AlRh (CsCl type): finding the thickness of a film with (110) faces that gives a chosen work function

For AlRh (CsCl type), the work function depends on the thickness of a film with (110) faces. Runs with PBE in VASP are used to find where it equals 4.753 eV, within 0.007 eV. Runs are possible at 6.4, 8.5, 10.6 and 12.7 Å and at no other setting.

The search starts at 8.5 Å, where the value is 4.813 eV. With the value above the target, a probe at 10.6 Å follows. It returns 4.862 eV. The last step went the wrong way. The next run is on the other side, at 6.4 Å, and gives 4.757 eV. This lies within the tolerance. The search ends here.